**Screening of crystals that contain rhenium for a given formation energy**

Calculations with PBEsol in the unnamed plane-wave code are used to find which of 11 crystals that contain rhenium has a formation energy of -0.78 eV/atom to within 0.03 eV/atom, treating one candidate at a time.

The candidates are listed below together with their mean atomic mass, which is known in advance.

```
candidate	structure	mean atomic mass (u)
Re3P	I-42m	147.40
HfReSi	P-62m	130.93
AgAuRe2O8	I-4	67.10
NbRe	Cmme	139.56
ReGe2	C2/m	110.49
ZrReSi	P-62m	101.84
TiReSi	P-62m	87.39
Y2AlRe2Sb	Amm2	116.50
MnCd2Re5Ge4	Cmmm	125.11
Zr3TiRe8	P3m1	150.93
ReW6Mo	P2/m	173.15
```

Earlier results for crystals that contain rhenium show that those with a higher mean atomic mass mostly have a higher formation energy. This guides the choice of candidates.

The search starts with ReW6Mo, for which the calculation gives 0.03 eV/atom.

This is above the target, so a crystal with a lower mean atomic mass is taken next. The choice is Y2AlRe2Sb, whose mean atomic mass is 116.50 u, and it gives -0.26 eV/atom.

Because the result lies above the target, the choice falls on a crystal with a lower mean atomic mass, namely TiReSi (87.39 u). The calculated value is -0.78 eV/atom.

This lies within the tolerance, and the crystal is accordingly the one being looked for.